The task is to locate the biaxial strain in the (100) plane at which Sr2PdO3 (Immm) reaches an in-plane stress of 4.1 GPa, with a tolerance of 0.4 GPa. Calculations were done with PBE in VASP. Runs are available only at -1.5, -0.75, +0.75 and +1.5 %.

Run 1 was made at −0.75 % and gave −2.1 GPa. At this stage the value is too low. Given that more stretching needs more tensile stress, +1.5 % is the setting to try. It returns 3.9 GPa. That is within tolerance of the target, so the search stops here.